## A search of crystals that contain silver for a specified shear modulus

We search among 9 crystals that contain silver for a crystal with a shear modulus of 8 GPa, within 1 GPa. We calculate the shear modulus for one candidate at a time with PET-OMat-S in UPET 0.3.1. Earlier calculations give the following values of formation energy for the candidates.

| candidate | formation energy (eV/atom) |
|---|---|
| Al2NiCu4Ag (R3m) | −0.15 |
| Cu3AgPt2 (P3m1) | −0.07 |
| Cd2Cu3AgI8 (C2) | −0.48 |
| Hf2Ag (Cmmm) | 0.10 |
| AlNiAg (I4mm) | −0.24 |
| Al3InAg4Te8 (C2) | −0.35 |
| Y4Mg2Ni2CuAg (Amm2) | −0.35 |
| CdCuAgSiSe4 (I-4) | −0.37 |
| InCu2Ag3 (P-6m2) | 0.13 |

We select candidates using earlier results for crystals that contain silver, in which a higher formation energy mostly accompanies a higher shear modulus. For CdCuAgSiSe4, the first candidate, the calculation gives 20 GPa. The result lies above the target, which points to Cd2Cu3AgI8 with its lower formation energy of −0.48 eV/atom. It yields 8 GPa. The value matches the target of 8 GPa within the tolerance, so this crystal ends the search after two runs.